At which share of C replaced by B does LiC6 (P6/mmm) have a distance to the site's neighbours of 1.4938 Å? A deviation of up to 0.0020 Å is accepted. The search uses r2SCAN calculations run in VASP. Runs are possible only at the following settings: 0, 2.78, 5.56 and 8.33 %.

A first run at 0 % gives 1.4366 Å.
Run 1 used the outermost setting. The value was below the target. Settings past this end do not exist. The search therefore continues inward with 5.56 %. This run gives 1.4926 Å.
This matches the target of 1.4938 Å closely enough. The search ends.